Tuning the lattice parameter c of Cd3Te2S (Cm) by pressure

For Cd3Te2S (Cm), the aim is a lattice parameter c of 8.913 Å within 0.006 Å, reached by varying the pressure. The runs use PET-MAD-S 1.6+D3(BJ) in UPET 0.3.1. Calculations are available only at the settings 0, 0.5, 1 and 2 GPa.

Starting at 2 GPa, the calculation returns 8.815 Å.

Physical reasoning fixes the next step. The present value is too low, and pressure usually shortens the lattice parameters, so the search continues with 0.5 GPa, giving 8.897 Å.

By a linear estimate through the last two points, the target lies at about 0.21 GPa. The next run therefore uses 0 GPa and gives 8.927 Å.

The search ends without a setting that satisfies the tolerance. The results for 0 GPa and 0.5 GPa, adjacent among the available settings, bracket the target of 8.913 Å without falling within the tolerance of it. The closest result is 8.927 Å, obtained with 0 GPa. A straight line between the two results meets the target near 0.23 GPa.